**Search over biaxial strain in the (001) plane for a target mean nearest-neighbour distance of Si16Ge2SnPb (Pm)**

Runs with GFN1-xTB in tblite 0.8.0 were carried out on Si16Ge2SnPb (Pm) to find the biaxial strain in the (001) plane that gives a mean nearest-neighbour distance of 2.4547 Å, within 0.0010 Å. Calculations can be carried out only at the following settings: 0, +1.5, +3 and +4.5 %.

A first run was made at 0 %, giving 2.4356 Å. The result so far is too low. Given that stretching a crystal usually moves its atoms apart, the appropriate next setting is +1.5 %, and the value obtained with it is 2.4429 Å. A straight line through the last two runs reaches the target at about +3.9 %. The nearest available setting, +4.5 %, was run next and gave 2.4549 Å. The value is accepted, since it falls within the tolerance of the target. The search ends after three runs.